Among 9 crystals that contain cadmium, a crystal with a density of states near the Fermi level of 0.599 states/eV per atom is sought, with a tolerance of 0.020 states/eV per atom. Each candidate is calculated in turn, using PW91 in GPAW 26.7.0.

The candidates and their known mean atomic masses are listed below.

\begin{tabular}{lrr}
\hline
candidate & structure & mean atomic mass (u) \\
\hline
MgCd & WC type & 68 \\
TaCdSe2 & P-6m2 & 113 \\
Zr4AlCdC2 & P-6m2 & 66 \\
CsCdH3 & cubic perovskite & 50 \\
AlCd & R-3m & 70 \\
ZrCd2 & cubic Laves & 105 \\
ZnCd & WC type & 89 \\
InCd & WC type & 114 \\
SrCd & CsCl type & 100 \\
\hline
\end{tabular}

Among crystals that contain cadmium, a higher mean atomic mass mostly goes with a higher density of states near the Fermi level, as earlier results show. The search uses this to choose the next candidate.

1. The first candidate is ZnCd. Its density of states near the Fermi level comes out as 0.269 states/eV per atom.
2. Since the result is too low, TaCdSe2 is chosen next for its higher mean atomic mass of 113 u. It yields 0.601 states/eV per atom.

The search concludes with TaCdSe2. Its result of 0.601 states/eV per atom meets the target of 0.599 states/eV per atom.